This section traces a search for the biaxial strain in the (0001) plane at which the mean nearest-neighbour distance of WMoTeS3 (P3m1) equals 2.468 Å, within 0.001 Å, based on MACE-MPA-0+D3(BJ) calculations performed in MACE 0.3.16. No settings other than -0.8, 0, +0.8 and +1.6 % were considered in the runs.

At 0 %, the initial run returns 2.466 Å. The current value is too low, and the physics offers a clear guide here: stretching a crystal usually moves its atoms apart. Following this, the search turns to +1.6 %, where the value is 2.475 Å. Because the target falls between the results at 0 % and +1.6 %, the next choice is +0.8 %, lying in between, which returns 2.471 Å. Between the adjacent settings 0 % and +0.8 %, the results enclose the target of 2.468 Å, but each lies outside the tolerance, so no setting qualifies. The closest result, 2.466 Å, comes from 0 %. A linear estimate puts the crossing at about +0.32 %.

All runs mentioned in this section appear in the table below, listed chronologically.

<table>
<tr><th>strain (%)</th><th>mean nearest-neighbour distance (Å)</th></tr>
<tr><td>0</td><td>2.466</td></tr>
<tr><td>1.6</td><td>2.475</td></tr>
<tr><td>0.8</td><td>2.471</td></tr>
</table>